## A crystal with a chosen maximum zone-centre phonon frequency without LO shift from among crystals of three elements

Among 12 crystals of three elements, we look for a maximum zone-centre phonon frequency without LO shift of 309 cm⁻¹, allowing 20 cm⁻¹. Candidates are calculated one after another with PET-OMat-S in UPET. Each candidate's mean atomic mass is already available, as shown below.

```
candidate	structure	mean atomic mass (u)
AlWC2	P-6m2	59
Mg2HgTe3	I-4m2	105
AlNi2Cu3	Pm	56
NbNiSi2	Pmm2	52
RuMoGe2	P2_1	86
NaHgCl2	P4/mmm	74
LaHS	P4/nmm	57
CoNiPt2	R-3m	127
NbV2Ga	Ama2	66
CoNiRu2	R-3m	80
Co2NiCu	P3m1	60
Zn3Te2Se	Imm2	88
```

Earlier results for crystals of three elements show that those with a higher mean atomic mass mostly have a lower maximum zone-centre phonon frequency without LO shift, which guides our choice among them. Starting with NbNiSi2, we obtain a maximum zone-centre phonon frequency without LO shift of 442 cm⁻¹. The result is above the target. Next is NbV2Ga, with a higher mean atomic mass of 66 u, giving 250 cm⁻¹. Drawing a straight line through the latest two results gives a mean atomic mass of about 62 u. We calculate Co2NiCu (60 u) and obtain 295 cm⁻¹. The target is met by Co2NiCu, with 295 cm⁻¹, after three runs.